At which share of Ti replaced by Zr does the lattice parameter c of TiO2 (I4_1/amd) reach 10.14 Å, within 0.05 Å? We answer this with calculations using LDA+U in VASP. For this question, the runs are limited to 0, 25, 50, 75 and 100 %. Other settings cannot be computed here.

At 0 %, the first calculation gives 9.51 Å. Here is what we know so far: the first run used the end of the range, and its value is too low. The remaining settings all lie on one side of it. Trying 25 % next, we get 9.81 Å. With a straight line through the two latest results, we expect the target near 52 %. The nearest setting we have is 50 %, and there we get 10.11 Å. That is close enough to the target of 10.14 Å, so the search stops here after three runs.